Using VASP 6.6.1 with PBEsol, runs for NiSi (Pmmn) at different values of strain along [010] under uniaxial stress are made until the Fermi velocity comes within 0.006 ×10⁵ m/s of 5.801 ×10⁵ m/s. We can run at 0, +0.5, +1 and +1.5 %, with nothing in between.

Starting point +0.5 % yields 5.901 ×10⁵ m/s. The value lies above the target. Since one run cannot tell which direction helps, a second is made at +1 %, with 5.866 ×10⁵ m/s.

The target should fall at about +1.93 %, going by a straight line through the last two runs. +1.5 % is the nearest available choice and gives 5.801 ×10⁵ m/s. This meets the tolerance. Search finished.